## Identification of a crystal with a given electron affinity among films with (010) faces

It was to be determined which of 11 films with (010) faces has an electron affinity of 3.46 eV within 0.06 eV. Candidates were calculated one after the other using SIESTA at the PBE+D3 level. The crystal structures had been relaxed beforehand with PBEsol. The table below gives the band gap of each candidate, as obtained in earlier calculations.

| candidate | crystal structure | film | band gap (eV) |
|---|---|---|---|
| Al2Ga3As5(010) | Cm | 8.1 Å | 1.10 |
| MgGeN2(010) | Pna2_1 | 16.6 Å | 2.32 |
| Na2Ag3Cl5(010) | C2/m | 5.9 Å | 2.16 |
| Ga5InP6(010) | Cm | 17.5 Å | 1.03 |
| GaIn2As2P(010) | Imm2 | 4.2 Å | 1.11 |
| SiO2(010) | Cc | 8.7 Å | 1.67 |
| Ga2InSb2P(010) | Imm2 | 4.3 Å | 0.32 |
| Rb2S(010) | Pnma | 7.6 Å | 1.62 |
| Al2GaInSb4(010) | Cm | 4.4 Å | 1.30 |
| MgZn3SeS3(010) | Cm | 3.9 Å | 3.56 |
| MgZn2Cd2Te5(010) | Imm2 | 8.9 Å | 1.96 |

For films with (010) faces, it was found earlier that the electron affinity is mostly smaller where the band gap is larger. This trend is used in selecting candidates.

For GaIn2As2P(010), calculated first, the result was 3.74 eV.

The value exceeds the target. Accordingly, Al2GaInSb4(010), whose band gap is larger at 1.30 eV, was calculated next and yielded 3.49 eV.

The target of 3.46 eV is met by Al2GaInSb4(010), with 3.49 eV. The search required two runs.